At what biaxial strain in the plane normal to [111] does Ag (fcc) attain a volume per atom of 17.03 Å³, to within 0.02 Å³? Calculations with r2SCAN in the unnamed plane-wave code are used to answer this. Calculations are available only at the following settings: -2.5, -2.08, -1.67, -1.25, -0.42 and 0 %.

The search begins at 0 %, where the result is 17.28 Å³. So far the value is too high. It is known that stretching a crystal usually gives it more volume. The search therefore moves to -1.25 %, and the result is 17.04 Å³. The result lies within the tolerance, so the search is concluded.